For 11 crystals of space group P4/mmm, the formation energy is not yet known. The crystal that reaches −2.654 eV/atom, within 0.100 eV/atom, is located by calculating the candidates successively with r2SCAN+rVV10 in the unnamed code.

Earlier calculations provide the mean nearest-neighbour distance for every candidate. These values are given in the following table.

| candidate | mean nearest-neighbour distance (Å) |
|---|---|
| CaPd5Se | 2.63 |
| Ba2TaBiO6 | 2.25 |
| Al3NiCu2 | 2.51 |
| TaPb2BiO6 | 2.22 |
| Ca2ZrTiO6 | 2.12 |
| Al3Co2Ag | 2.50 |
| Ba2InSbO6 | 2.18 |
| InNi2Cu | 2.59 |
| Sn4Te2SeS | 3.06 |
| ZrTiPb2O6 | 2.15 |
| Hg4Te2SeS | 2.91 |

Within crystals of space group P4/mmm, earlier calculations show that a higher formation energy mostly accompanies a larger mean nearest-neighbour distance. Candidates are chosen with this in mind.

Al3Co2Ag is calculated first and gives −0.355 eV/atom. This is too high, so a crystal with a smaller mean nearest-neighbour distance is taken next: Ca2ZrTiO6, whose mean nearest-neighbour distance is 2.12 Å. It gives −3.426 eV/atom. A straight line through the last two results places the target at a mean nearest-neighbour distance of about 2.22 Å. Of the remaining candidates, TaPb2BiO6 comes nearest (2.22 Å), and it gives −1.675 eV/atom. On a linear estimate from the two most recent results, the target corresponds to a mean nearest-neighbour distance near 2.16 Å. The closest remaining candidate is ZrTiPb2O6, at 2.15 Å. Its result is −2.641 eV/atom. Its value lies within the tolerance, and this crystal is accordingly the one that was sought. The search required four runs.